Which biaxial strain in the (001) plane gives ZnGa2S4 (I-4) a band gap of 2.280 eV, within 0.003 eV? Calculations with PBE in SIESTA 5.4.2 will tell us. Here the choice is fixed in advance: a run is possible at -2, -1, 0, +1 and +2 % and at no other setting.

We start at +2 % and get 2.175 eV. Because the first run used an extreme setting and undershot, every remaining candidate lies on the same side. Next up is +1 %, and it comes out at 2.248 eV. That went the right way but not far enough, so we go on to 0 %, which gives 2.282 eV. Here the result is inside the tolerance, and the search is done after three runs. If we interpolate between the runs, we'd hit exactly 2.280 eV at roughly +0.06 %.